For LiBO2 (I-42d), find the biaxial strain in the (001) plane that gives a mean nearest-neighbour distance of 1.597 Å, within 0.001 Å. Method PET-OMAD-S, program UPET 0.3.1. Only -0.75, 0, +0.75 and +1.5 % are available as settings.

The first setting, 0 %, gives 1.601 Å. So far the value is too high. It is known that stretching a crystal usually moves its atoms apart, so the next run uses −0.75 % and gives 1.596 Å. This is within tolerance, and the search ends after two runs. Interpolated between the runs, the setting for exactly 1.597 Å is about −0.600 %.